We have 12 crystals of three elements and want one with a minimum direct gap of 0.94 eV, allowing 0.10 eV. Calculations with G0W0@PBE in VASP 6.6.1 are made for one candidate at a time. We did not relax the structures with the same method: that step had already been done with rev-vdW-DF2.

The table below lists the mean atomic mass of each candidate, which is already known.

```
candidate	structure	mean atomic mass (u)
Sn2OF2	C2/m	58.3
Mo4Te5Se3	Pm	104.9
Sn4Se5S3	Cm	80.5
B3SbN2	P31m	30.4
AlBN2	Pmma	16.5
Pb2SeS	P4/nmm	131.4
GeSnC2	P-6m2	53.8
Sc2Ge2Se5	P-3m1	70.0
GeSiC2	P-6m2	31.2
Ge3SnSe4	Pm	81.6
GeSnO2	Cm	55.8
Ge4Se3S	Pmm2	69.9
```

A useful guide comes from earlier results for crystals of three elements. Those with a higher mean atomic mass mostly have a smaller minimum direct gap, so we pick candidates with this in mind. The search opens with GeSnC2. Its minimum direct gap is 1.84 eV. This is too high, so we turn to a crystal with a higher mean atomic mass: Sn4Se5S3, whose mean atomic mass is 80.5 u. It gives 1.23 eV. Joining the last two results by a straight line, we expect the target at a mean atomic mass near 93.2 u. The closest remaining candidate is Ge3SnSe4 (81.6 u), which gives 1.11 eV. Since we are above the target, we choose a crystal with a higher mean atomic mass. Mo4Te5Se3, at 104.9 u, gives 1.04 eV. That is close enough to the target of 0.94 eV, so this crystal is our answer.